Band gap across crystals that contain tellurium

We look for a crystal among 10 crystals that contain tellurium with a band gap of 2.1 eV. A deviation of up to 0.1 eV is accepted. Each candidate is calculated separately with VASP at the LDA+U level. All calculations start from structures relaxed with r2SCAN.

The mean atomic mass is already known for every candidate. It is listed below.

| candidate | mean atomic mass (u) |
|---|---|
| Cu2SnTe3 (Imm2) | 104.8 |
| Ti3Cu2P6TeO24 (R3) | 26.9 |
| Zn3Cd2Te4Se (R3m) | 101.0 |
| MgZnTeSe (Cc) | 74.1 |
| Zn2TeSe (I-42d) | 84.3 |
| Ti3Ag2P6TeO24 (R3) | 29.4 |
| MgZn3Te2Se2 (C2) | 79.2 |
| Ti3CuAgP6TeO24 (R3) | 28.1 |
| Mg2TeSe (I-42d) | 63.8 |
| Mg3ZnTe2Se2 (C2) | 68.9 |

For crystals that contain tellurium, earlier results link mean atomic mass and band gap. As the mean atomic mass rises, the band gap usually falls. The choice follows that link. For Zn2TeSe, the first candidate, we get 1.3 eV. Since the value is too low, we look for a lower mean atomic mass. Mg2TeSe has 63.8 u. It gives 2.1 eV. With 2.1 eV, Mg2TeSe is close enough to 2.1 eV. We stop here after two runs.